Which of the 10 crystals of space group R3m that contain phosphorus has a basal-plane lattice thermal conductivity at 300 K within 3.0 W/(m K) of 77.5 W/(m K)? I calculated the candidates in turn with PET-MAD-S 1.6, using UPET 0.3.1.

Each candidate's mean atomic mass, which was available beforehand, is given below.

```json
[
  {"candidate": "In5SbAsP3", "mean atomic mass (u)": 86.37},
  {"candidate": "Al5Sb3P2", "mean atomic mass (u)": 56.21},
  {"candidate": "AlSiP", "mean atomic mass (u)": 28.68},
  {"candidate": "InSiP", "mean atomic mass (u)": 57.96},
  {"candidate": "Al4AsP3", "mean atomic mass (u)": 34.47},
  {"candidate": "Al3GaInP5", "mean atomic mass (u)": 42.04},
  {"candidate": "In5As3P2", "mean atomic mass (u)": 86.08},
  {"candidate": "B5SbAsP3", "mean atomic mass (u)": 34.37},
  {"candidate": "GaSiP", "mean atomic mass (u)": 42.93},
  {"candidate": "Al3B2As3P2", "mean atomic mass (u)": 38.93}
]
```

Among crystals of space group R3m that contain phosphorus, a higher mean atomic mass has generally gone together with a lower basal-plane lattice thermal conductivity at 300 K in earlier results. The selection here is guided accordingly. For the first candidate, B5SbAsP3, the basal-plane lattice thermal conductivity at 300 K comes out as 208.3 W/(m K). The value is too high. Moving to a higher mean atomic mass, the next candidate was In5As3P2, with 86.08 u, and it gave 26.6 W/(m K). That is too low, so the next candidate should have a lower mean atomic mass: InSiP, at 57.96 u. It gave 38.4 W/(m K). Since the result is below the target, I chose a crystal with a lower mean atomic mass, namely GaSiP (42.93 u), which gave 56.6 W/(m K). The value is too low. Moving to a lower mean atomic mass, the next candidate was Al4AsP3, with 34.47 u, and it gave 72.2 W/(m K). I have to report that the search did not turn up the crystal. From the data collected so far, and following the selection rule, its mean atomic mass ought to lie between 34.37 u and 34.47 u. No candidate that has not yet been tried sits in that window. For reference, the closest result was 72.2 W/(m K) for Al4AsP3.